Target change in volume per atom: 2.3 %, within 0.1 %. Candidates: 10 point defects in crystals that contain oxygen. Calculated one by one, r2SCAN+rVV10, the unnamed code. Each candidate already has a calculated distance to the site's neighbours. The values are below.

```
candidate	crystal structure	defect	mean distance to neighbours (Å)
ZnAl2O4	spinel	Cd-doped, cell of 56 atoms	2.17
MgVO2	C2/m	Y-doped, cell of 32 atoms	2.25
LaNbO4	I4_1/a	Ru-doped, cell of 48 atoms	1.83
SiO2	Ibam	Ga-doped, cell of 54 atoms	1.80
HgO	P3_221	Ge-doped, cell of 24 atoms	1.77
PbO2	rutile	6.25% C	2.27
Y3TaO7	Cmcm	Mo-doped, cell of 44 atoms	1.96
BiFeO3	R3c	Au-doped, cell of 40 atoms	2.16
BaZrO3	I4/mcm	Y-doped, cell of 40 atoms	2.21
ScAlGaInO6	R3	Zn-doped, cell of 40 atoms	2.06
```

For point defects in crystals that contain oxygen, a larger distance to the site's neighbours mostly goes with a larger change in volume per atom. That is from earlier results. We use it to pick the next candidate.

First candidate: Au-doped BiFeO3. Change in volume per atom: 2.0 %. Too low a result points to a larger distance to the site's neighbours, and Y-doped BaZrO3, at 2.21 Å, is calculated next, yielding 1.7 %. Y-doped BaZrO3 moved away from the target, against the rule of thumb. So distance to the site's neighbours is not all that counts. Search continues. Under target, so larger distance to the site's neighbours next. Candidate PbO2 with 6.25% C, distance to the site's neighbours 2.27 Å. Result: 2.4 %. This is the one. We stop here.